### Searching crystals that contain gallium for a target Young's modulus

The Young's modulus should be 158.6 GPa, within 5.0 GPa. Candidates: 12 crystals that contain gallium, calculated in turn with MACE-MPA-0 in MACE 0.3.16. Earlier calculations give the formation energy of each candidate:

```
candidate	formation energy (eV/atom)
TiGaSb (Fdd2)	-0.338
Ga2O3 (Pbcn)	-1.939
Al2Ga2Pd7 (P-6m2)	-0.619
YSc2Ga4InN8 (I-4m2)	-0.747
GaBiTe3 (C2/m)	-0.071
Ga2In2SbP3 (Cmm2)	-0.226
Ga3InB2P6 (C2)	-0.194
AlGa (Aem2)	0.074
Zn3Al2GaIn3O12 (Cm)	-2.056
Ga6Sb3AsP2 (P31m)	-0.228
Ga2In4As3P3 (Cm)	-0.270
Sr3NbGaO7 (I4mm)	-2.796
```

Among crystals that contain gallium, a higher formation energy has mostly gone with a lower Young's modulus in earlier results. The search uses this to pick candidates. The search starts at Ga2In4As3P3, which gives a Young's modulus of 71.2 GPa. Too low, so a crystal with a lower formation energy is next: Zn3Al2GaIn3O12 (formation energy −2.056 eV/atom). It gives 156.4 GPa. The result is close enough to 158.6 GPa, and the search ends with this crystal.